**Strain normal to the plane of KIn9Co2 (P6/mmm) as a function of biaxial strain in the (10-10) plane**

The aim is to find the biaxial strain in the (10-10) plane at which KIn9Co2 (P6/mmm) has a strain normal to the plane of -1.515 %, within 0.200 %. The strain normal to the plane is calculated with r2SCAN in VASP. Calculations are available only at -3, -1.5, +1.5 and +3 %.

We start at +1.5 %, which gives -1.010 %.

Given that a crystal that is stretched in a plane usually gets thinner across it and that the present value is too high, the next run uses +3 %. Its result is -2.077 %. Since -1.515 % falls between the results for the neighbouring settings +1.5 % and +3 %, and neither result is within the tolerance, no setting is accepted. The closest is +1.5 %, with -1.010 %. A straight line through both results meets the target at about +2.2 %.